Screening of films with (100) faces that contain indium for a chosen work function

This search covers 14 films with (100) faces that contain indium. It looks for a work function of 4.025 eV, within 0.030 eV. Each run is a PBEsol calculation in GPAW for a single candidate. For each candidate, the mean nearest-neighbour distance was calculated earlier. The table below collects these values.

<table>
<tr><th>candidate</th><th>crystal structure</th><th>film</th><th>mean nearest-neighbour distance (Å)</th></tr>
<tr><td>MgInPd6(100)</td><td>–</td><td>8 Å, Mg at the surface</td><td>2.7055</td></tr>
<tr><td>GaIn4Te5(100)</td><td>C2/m</td><td>12.4 Å</td><td>2.9415</td></tr>
<tr><td>In2BAsP2(100)</td><td>I-4m2</td><td>7.6 Å</td><td>2.2763</td></tr>
<tr><td>InTlPd6(100)</td><td>–</td><td>8 Å, Tl at the surface</td><td>2.7318</td></tr>
<tr><td>KGa2In2(100)</td><td>I4/mmm</td><td>11.5 Å</td><td>2.8461</td></tr>
<tr><td>Al3InAs4(100)</td><td>I4/mmm</td><td>13.4 Å</td><td>2.5950</td></tr>
<tr><td>In2Te5(100)</td><td>I4/m</td><td>4.0 Å</td><td>2.8148</td></tr>
<tr><td>InPd3(100)</td><td>–</td><td>8 Å, In at the surface</td><td>2.7261</td></tr>
<tr><td>In3SbP2(100)</td><td>–</td><td>8 Å, P at the surface</td><td>2.8784</td></tr>
<tr><td>InCuAg2(100)</td><td>I-4m2</td><td>8.1 Å</td><td>2.7470</td></tr>
<tr><td>InFe2Sb(100)</td><td>P2_1</td><td>10.0 Å</td><td>2.5232</td></tr>
<tr><td>In(100)</td><td>I4/mmm</td><td>13.4 Å</td><td>3.2214</td></tr>
<tr><td>AlInBAs3(100)</td><td>Imm2</td><td>5.7 Å</td><td>2.3108</td></tr>
<tr><td>In4Au(100)</td><td>C2/m</td><td>6.0 Å</td><td>2.8405</td></tr>
</table>

Earlier results for films with (100) faces that contain indium show a trend. Those with a larger mean nearest-neighbour distance mostly have a smaller work function. This guides the choice of candidates.

1. Run 1: AlInBAs3(100). Result: 4.654 eV.
2. Since the value is too high, MgInPd6(100) follows. Its mean nearest-neighbour distance of 2.7055 Å is larger. The calculation gives 4.593 eV.
3. The last result is too high. A crystal with a larger mean nearest-neighbour distance is next. This is GaIn4Te5(100), with a mean nearest-neighbour distance of 2.9415 Å. It gives 4.328 eV.
4. A straight line through the last two results puts the target at a mean nearest-neighbour distance of about 3.2113 Å. Among those left, In(100) comes nearest, at 3.2214 Å. It gives 4.012 eV.

This crystal matches the target of 4.025 eV. The search is complete after four runs.